Candidates among films that contain lithium with a prescribed electron affinity

Which of 10 films that contain lithium has an electron affinity of 4.1 eV, within 0.1 eV? Candidates were calculated one after another with PBEsol in GPAW. As a starting point, the following table gives the band gap of each candidate from earlier calculations.

\begin{tabular}{lrrr}
\hline
candidate & crystal structure & film & band gap (eV) \\
\hline
Na3Li3I2Cl4(110) & P2/m & 10.4 Å & 3.305 \\
RbLiSe(100) & P4/nmm & 11.4 Å & 2.059 \\
RbLiS(100) & P4/nmm & 13.1 Å & 2.311 \\
NaLiCl2(110) & P4/mmm & 5.4 Å & 5.410 \\
CsLi2Cl3(110) & Cmcm & 7.3 Å & 5.393 \\
Na3LiS4(11-20) & P-6m2 & 8.6 Å & 1.254 \\
LiBeAs(100) & P4/nmm & 7.5 Å & 1.244 \\
LiZn2AgP2(110) & – & 8 Å, Ag at the surface & 0.387 \\
Li2TiO3(010) & Immm & 3.9 Å & 3.284 \\
LiCrPBr(11-20) & P3m1 & 5.3 Å & 0.292 \\
\hline
\end{tabular}

For films that contain lithium, earlier results indicate that the electron affinity is mostly smaller where the band gap is larger. This served as a guide in the search.

Starting with LiBeAs(100), we obtain an electron affinity of 2.8 eV. The result falls short of the target. Moving to a smaller band gap, we calculated LiCrPBr(11-20) (0.292 eV) and obtained 4.4 eV. Assuming a linear relation between the last two points, the target corresponds to a band gap of roughly 0.471 eV. Among the candidates left, LiZn2AgP2(110) is closest at 0.387 eV, and it yields 4.1 eV. With this result within the tolerance, the crystal meets the target of 4.1 eV, and no further candidates were examined.